The target is a volume per atom of 22.5 Å³ ± 0.1 Å³ for AlP (zinc blende). The required share of P replaced by As is found from PBE runs in SIESTA 5.4.2. The accessible settings are restricted to 0, 25, 50, 75 and 100 %.

We begin at 75 % and obtain 23.2 Å³. This is too high, and one run does not show the direction, so a second run follows at 25 %. It gives 21.8 Å³. The linear estimate is about 50 %. Its nearest available setting, 50 %, returns 22.5 Å³. With this result within tolerance, the search for 22.5 Å³ ends.